# Which biaxial strain in the (0001) plane gives ZnS (wurtzite) the wanted volume per atom

The goal is the biaxial strain in the (0001) plane at which ZnS (wurtzite) has a volume per atom of 19.70 Å³, to within 0.03 Å³. Runs use Stillinger-Weber in LAMMPS. Runs are restricted to -0.75, 0, +0.75 and +1.5 %, and no other settings can be requested.

At 0 %, the calculation gives 19.75 Å³. So far the result is too high. It is known that stretching a crystal usually gives it more volume, so -0.75 % is the next setting to try. It gives 19.62 Å³. Between -0.75 % and 0 % there is no further setting, and the target 19.70 Å³ lies between their results. Neither is within the tolerance. The closest result is 19.75 Å³, from 0 %. Interpolating linearly, the target would be met at about -0.29 %.